Our question concerns HfAl (WC type): for which strain along [1-100] under uniaxial stress is its density equal to 8.704 g/cm³, within a tolerance of 0.005 g/cm³? We answer it by calculation, using VASP with PBE. The calculations can be carried out only at the following settings: -2, -1, 0, +1 and +2 %.

Our starting point is 0 %, which gives 8.685 g/cm³. Our result is too low, and we use what is known to decide the next step. As stretching a crystal usually lowers its density, the appropriate setting is -2 %. With it we obtain 8.726 g/cm³.

If we draw a straight line through the last two runs, it meets the target at roughly -0.9 %. We therefore take the nearest available setting, -1 %, and obtain 8.705 g/cm³. This is within the tolerance of the target, so the search ends here after three runs.